**Finding a chosen formation energy among crystals of space group P3m1 that contain selenium**

Here the question is which of 12 crystals of space group P3m1 that contain selenium gives a formation energy of -0.26 eV/atom. A deviation of 0.04 eV/atom is allowed. The formation energy is calculated candidate by candidate, using LDA in SIESTA. Earlier calculations give the mean nearest-neighbour distance of each candidate. The table lists them.

```
candidate    mean nearest-neighbour distance (Å)
Cd2SeS                                     2.528
GeSnSe2S2                                  2.571
Zn3Hg3Te5Se                                2.665
NbReSe3S                                   2.505
Zn4Te2SeS                                  2.457
Cd2PbSeS2                                  2.587
Ti2SeS3                                    2.431
Cd4Pb2SeS5                                 2.585
TiSnSe4                                    2.630
CdHgTeSe                                   2.656
Mg3TeSeS                                   2.542
Mo2Se3S                                    2.479
```

For crystals of space group P3m1 that contain selenium, earlier results link two properties. When the mean nearest-neighbour distance is larger, the formation energy is mostly higher. The search follows this trend. The first candidate is GeSnSe2S2. Its formation energy comes out at -0.37 eV/atom. Too low. The next candidate needs a larger mean nearest-neighbour distance. That is Cd4Pb2SeS5, at 2.585 Å. Its result is -0.55 eV/atom. This step went the wrong way. Cd4Pb2SeS5 was chosen for its mean nearest-neighbour distance, but the result moved away. The mean nearest-neighbour distance alone does not decide. The search continues. A larger mean nearest-neighbour distance should raise the value, so we try CdHgTeSe (2.656 Å) and find -0.24 eV/atom. The result for CdHgTeSe is -0.24 eV/atom. That is within the tolerance. The search ends after three runs.